Which of the films that contain cobalt reaches a target density of states near the Fermi level

Among 10 films that contain cobalt, we look for one with a density of states near the Fermi level of 0.600 states/eV per atom, within 0.030 states/eV per atom, calculating each candidate separately with PBE in VASP. The mean nearest-neighbour distance of each candidate is known from earlier calculations and is listed below.

```
candidate       crystal structure                    film  mean nearest-neighbour distance (Å)
CoCuSi2(100)               Pmn2_1                   6.8 Å                               2.2638
Fe2CoNi(110)               P4/mmm                   4.1 Å                               2.3748
NbAlCo2(110)               P4/mmm                   5.9 Å                               2.5150
CoNi3Pd2(010)                Amm2                   5.6 Å                               2.4547
Co2Rh(010)                   Immm                   9.0 Å                               2.5069
VCo2NiSi2(100)             Pmn2_1                   5.4 Å                               2.2789
AlCo(110)                       –  8 Å, Al at the surface                               2.4372
Co3Cu2(001)                  Immm                  19.0 Å                               2.4504
MnCoPd2(110)                 Pmmm                   4.4 Å                               2.5503
CoPtSiGe(100)                P2_1                   4.8 Å                               2.3795
```

The choice here is guided by earlier results for films that contain cobalt: a larger mean nearest-neighbour distance mostly comes with a higher density of states near the Fermi level.

Calculating Co2Rh(010) first gives a density of states near the Fermi level of 1.410 states/eV per atom. Too high. A smaller mean nearest-neighbour distance should help, so CoCuSi2(100) (2.2638 Å) comes next and yields 0.546 states/eV per atom. A linear estimate based on the last two results points to a mean nearest-neighbour distance of about 2.2790 Å, and VCo2NiSi2(100), the nearest remaining candidate at 2.2789 Å, yields 0.952 states/eV per atom. The search ends here without a match. From the results so far and the rule that guided the search, the wanted crystal should have a mean nearest-neighbour distance between 2.2638 Å and 2.2789 Å, but none of the untried candidates falls in that range. The closest result came from CoCuSi2(100), at 0.546 states/eV per atom.